For VAg3 (Cu3Au type), the uniaxial stress depends on the strain along [111] under uniaxial stress. We look for the setting that gives 0.869 GPa, within 0.100 GPa, using MACE-MPA-0 in MACE 0.3.16. Runs can only be made at -1, -0.5, +0.5 and +1 %.

The search begins at -0.5 %, and this run gives -0.489 GPa. Here the result is too low. Since more stretching needs more tensile stress, we can tell where to look rather than guess. The next run uses +0.5 %, and it yields 0.473 GPa. A straight line through the last two runs reaches the target at about +0.91 %. The nearest available setting is +1 %, which gives 0.934 GPa. That value is near enough to the target, so we stop after three runs.